The goal is to find the pressure that gives SnS2 (CdI2 type) a minimum direct gap of 1.81 eV, within 0.02 eV. Calculations with PBEsol in the unnamed plane-wave code are used for this. Runs are possible only at the following settings: -2, -1, 0, 0.3, 0.7 and 1.5 GPa.

The search begins at 0 GPa. Here the result is 1.58 eV. This value is too low. One run does not show which way to go. So a second run is made at 1.5 GPa. It gives 1.51 eV. The value moved away from the target. I therefore switched to the other side, to -2 GPa. The result is 1.81 eV. The result matches 1.81 eV within the tolerance. So the search stops after three runs.